### Finding a crystal with a chosen effective electron mass among crystals that contain selenium

Which of these 8 crystals that contain selenium has an effective electron mass of 0.145 mₑ, within 0.010 mₑ? We calculate the effective electron mass for one candidate at a time, using PBE in VASP.

Here is the band gap for each candidate, as found in earlier calculations:

| candidate | band gap (eV) |
|---|---|
| Mg5TeSe2S2 (I-4m2) | 1.832 |
| Zn2Cd3Te2Se2S (Cm) | 0.384 |
| Ge8Te3Se3S2 (Pmm2) | 0.319 |
| Cd5Te3Se2 (Cm) | 0.393 |
| Te7Se2 (P1) | 0.312 |
| Y2ZnSe4 (I-42m) | 1.468 |
| Pb2SeS (Fd-3m) | 0.447 |
| RbLuTeSe (Pmm2) | 1.655 |

Earlier results tell us something useful about crystals that contain selenium: when the band gap is larger, the effective electron mass is mostly larger as well. This guides which candidate we pick.

For Te7Se2, the first one we try, the effective electron mass is 0.078 mₑ. We are below the target, which points to a larger band gap. The next candidate is Cd5Te3Se2, with a band gap of 0.393 eV, and it gives 0.047 mₑ. Here the rule of thumb fails, since Cd5Te3Se2 gives a value further from the target. The band gap is not all that matters, so we keep searching. We are below the target, which points to a larger band gap. The next candidate is Pb2SeS, with a band gap of 0.447 eV, and it gives 0.139 mₑ. So this is the crystal we were looking for, and the search stops here after three runs.